# Finding the biaxial strain in its plane that gives ZnBi2Te4 (single layer) the wanted electron affinity

The question is at which biaxial strain in its plane the electron affinity of ZnBi2Te4 (single layer) reaches 4.408 eV, within 0.020 eV. I answered it with revPBE calculations in GPAW. Runs are limited to 0, +1.2, +2.4 and +3.6 %, and no other settings are available.

The first run, at 0 %, gives 4.352 eV. That first value was too low, and because it came from the setting at the edge of the range, there's just one direction left to try. +2.4 % came next and gave 4.583 eV.

Between 0 % and +2.4 % the value crosses the target, so +1.2 % is next. It comes out at 4.419 eV. Good enough, as it's inside the tolerance, and the search ends there. Interpolated between the runs, the setting for exactly 4.408 eV is about +1.00 %.